Si (P6_3/mmc): in-plane stress against biaxial strain in the (10-10) plane

Calculations with WC in SIESTA are used to find a suitable biaxial strain in the (10-10) plane for Si (P6_3/mmc). The target is an in-plane stress of -3.232 GPa. The tolerance is 0.600 GPa. The available settings are limited to -3, -1.5, +1.5 and +3 %.

A first calculation is made at +1.5 %. It returns 3.009 GPa. The current value is too high. It is known that more stretching needs more tensile stress. The search therefore moves to -3 %, which gives -6.627 GPa.

The last two results define a straight line. This line meets the target at about -1.4 %. The next run uses the nearest setting, -1.5 %, and gives -3.254 GPa. This value, -3.254 GPa at -1.5 %, lies within the tolerance. The search is complete after three runs.